Dependence of the Young's modulus of InN (wurtzite) on pressure

Calculations with PBEsol in Quantum ESPRESSO are used to locate the pressure at which the Young's modulus of InN (wurtzite) equals 137.73 GPa to within 1.00 GPa. Runs are available only at 0, 5, 10, 15 and 20 GPa.

Run 1 at 20 GPa: 117.99 GPa. With the first run at an end of the range and its result too low, the remaining candidates lie on one side. 10 GPa is run next and gives 134.52 GPa. The last step went the right way but not far enough, so the next run is at 5 GPa. It gives 140.29 GPa. No setting meets the target. The neighbours 5 GPa and 10 GPa bracket 137.73 GPa without either falling within the tolerance. 5 GPa comes closest, at 140.29 GPa, and linear interpolation places the target near 7.2 GPa.

The complete set of runs, in the order they were made, appears in the table below.

```json
[
  {"pressure (GPa)": 20, "Young's modulus (GPa)": 117.99},
  {"pressure (GPa)": 10, "Young's modulus (GPa)": 134.52},
  {"pressure (GPa)": 5, "Young's modulus (GPa)": 140.29}
]
```